In this exercise we ask at which biaxial strain in the (001) plane the volume per atom of Hf5Se4S6 (Cm) reaches 21.58 Å³, within 0.06 Å³. We answer the question with PBE+D3(BJ) calculations in VASP 6.6.1. The set of possible settings is fixed: runs can be made at -3, -2, -1 and 0 %, but not at any other value.

We begin with a run at 0 %, which gives 22.73 Å³.
Our current result is too high, and we know that stretching a crystal usually gives it more volume. This tells us which side of the range to search, and the next run, with -2 %, gives 21.99 Å³.
A straight line through the last two runs reaches the target at about -3.1 %. The nearest available setting is -3 %, and it gives 21.62 Å³.
The result is within the accepted tolerance, so we can stop.